The question is which of 13 crystals that contain nitrogen has a net spin moment per atom equal to 1.59 μB to within 0.06 μB. Candidates are calculated one after another with PBE, using Quantum ESPRESSO. Structures used in these calculations had been relaxed with PBEsol.

The density of states near the Fermi level of each candidate, known from earlier calculations, is listed below.

\begin{tabular}{lrr}
\hline
candidate & structure & DOS within 0.2 eV of the Fermi level (states/eV per atom) \\
\hline
TiAl3N4 & Pm & 0.33 \\
Hf2Nb2CrN5 & I4/mmm & 0.44 \\
Cr4CN3 & Pm-3m & 0.88 \\
Ti4Cr2CN & P-3m1 & 0.66 \\
HfCrNO & R3m & 0.41 \\
ZrHfVN3 & Imm2 & 0.43 \\
Mn3NiN & P4/mmm & 0.88 \\
GaCo3N & Pm-3m & 0.63 \\
Mn3GaN & Pm-3m & 0.67 \\
Fe3PdN & Pm-3m & 0.81 \\
ZrRu2N3 & I4/mmm & 0.52 \\
CrMo2Si2N5 & R3m & 0.52 \\
Mn3PdN & Pm-3m & 0.74 \\
\hline
\end{tabular}

Among crystals that contain nitrogen, a higher density of states near the Fermi level has mostly gone with a larger net spin moment per atom in earlier results. The next candidate is chosen on this basis.

The search begins with TiAl3N4, which gives 0.12 μB. The value is too low. Fe3PdN, with its higher density of states near the Fermi level of 0.81 states/eV per atom, is calculated next and yields 1.62 μB. This is the crystal that was looked for. No further candidates are examined.